**Adjustment of the in-plane stress of C (diamond) by variation of the biaxial strain in the (001) plane**

The question is at which biaxial strain in the (001) plane the in-plane stress of C (diamond) reaches 18.006 GPa, within 2.000 GPa. It is answered by PET-OMat-S+D3(BJ) calculations in UPET 0.3.1. The runs are restricted to -2.4, -1.2, +1.2 and +2.4 %.

The search is started at +2.4 %, where 24.707 GPa results. Because more stretching needs more tensile stress, a value that is too high indicates on which side the next setting should lie. The setting -1.2 % was taken and yielded -14.284 GPa.

Between -1.2 % and +2.4 % the target is crossed, so +1.2 % is calculated next, with 12.634 GPa as the result. Since no setting lies between +1.2 % and +2.4 %, and neither of their results is within the tolerance of the target, the search stops here. The target of 18.006 GPa is bracketed by the two results. The closest result is 12.634 GPa, at +1.2 %, and a straight-line estimate gives about +1.7 % for 18.006 GPa.